Crystals that contain tin: search by band gap

Among 15 crystals that contain tin, a crystal is sought whose band gap is 0.587 eV ± 0.100 eV. Candidates are calculated one by one with RPBE in GPAW. Before the calculations reported here, each structure was relaxed using PBE. Values of mean atomic mass, already known for all candidates, are as follows.

```
candidate                  mean atomic mass (u)
Ge4Sn2Te4SeS (Pm)                            96
Si8GeSn6C (Cm)                               64
SiSn (P-3m1)                                 73
Co4SnP (P-6m2)                               64
BaSnO3 (cubic perovskite)                    61
NiAuSn2 (P-3m1)                             123
SnSiO4 (P-42_1m)                             35
GeSnO4 (Cmmm)                                43
HfSiGeSnO8 (P2)                              44
Ge2Sn (C2/m)                                 88
SnSeS (Imma)                                 77
HfSiSn2O8 (Immm)                             48
SnSiO4 (Cmmm)                                35
Hf2SiSnO8 (P-1)                              53
MnCu2SnSe2S2 (P-42_1m)                       65
```

Earlier results for crystals that contain tin show that those with a higher mean atomic mass mostly have a smaller band gap. This guides the choice of the next candidate. Run 1: HfSiGeSnO8, 2.424 eV. The result exceeds the target. The next candidate has a higher mean atomic mass: Ge2Sn (88 u), giving 0.000 eV. A linear estimate gives about 77 u for the mean atomic mass required. Among the candidates not yet calculated, SnSeS is closest at 77 u. Its result is 0.527 eV. This is the crystal sought. The search is complete after three runs.